# Screening crystals that contain lutetium for a target mean nearest-neighbour distance

Which of these 10 crystals that contain lutetium has a mean nearest-neighbour distance of 2.5294 Å, within 0.0400 Å? We calculate the mean nearest-neighbour distance one candidate at a time, using PET-OMat-S in UPET. For every candidate, the mean atomic mass is known in advance. It is given below.

```
candidate            mean atomic mass (u)
LaLuN2 (P4/mmm)                        85
LaLuB4C4 (P4/m)                        41
CaLuScTe2Se2 (P2/m)                    96
LuFeNiB2C (I-4m2)                      54
Lu2Ga8Pd (P4/mmm)                      92
LuNi2Si2 (I4/mmm)                      70
Lu2NiIr (Heusler)                     150
LuCrFeO4 (R3m)                         50
LuAg2 (I4/mmm)                        130
LuCrO3 (Pnma)                          55
```

In earlier results for crystals that contain lutetium, mean atomic mass and mean nearest-neighbour distance mostly rise together. A higher mean atomic mass points to a larger mean nearest-neighbour distance. The next candidate is picked on that basis.

CaLuScTe2Se2 is calculated first and gives 2.8183 Å. Too high. We choose LuNi2Si2, with a lower mean atomic mass of 70 u. It gives 2.4320 Å. A linear estimate puts the target at about 77 u in mean atomic mass. The nearest candidate left is LaLuN2, with 85 u. Result: 2.5229 Å. That matches the target of 2.5294 Å. This is the crystal sought.